Our task is to find a crystal. It should have a volume per atom of 11.426 Å³, within 0.400 Å³. The candidates are 11 crystals of space group P3m1, and we calculate them one by one with PET-OMat-S+D3(BJ) in UPET 0.3.1.

Each candidate has a known mean atomic mass. The following table lists them.

```
candidate   mean atomic mass (u)
Zn2SeS                        60
In8P3N5                       68
AlTlSbP                       96
Ga8Te2SeS5                    66
AlGa5N6                       38
W4Te3Se5                     126
V2Sn2SeS7                     54
CaMg2BiAs                     75
Al2Tl2Se3S                    91
BaBeTe2                      100
GaIn5P6                       69
```

Earlier work on crystals of space group P3m1 gives us a hint. If the mean atomic mass is higher, the volume per atom is mostly larger as well. We follow this hint when choosing.

The first candidate is W4Te3Se5. Its volume per atom comes out as 21.577 Å³.

This result is too high. So we pick a crystal with a lower mean atomic mass. We choose CaMg2BiAs, whose mean atomic mass is 75 u. It gives 25.837 Å³.

The result for CaMg2BiAs is a surprise. It lies further from the target, although the mean atomic mass suggested otherwise. The mean atomic mass is not the only factor. The search continues. To lower the result, AlGa5N6 is chosen for its lower mean atomic mass of 38 u. It gives 11.325 Å³.

So this crystal matches the target of 11.426 Å³. We can stop the search now.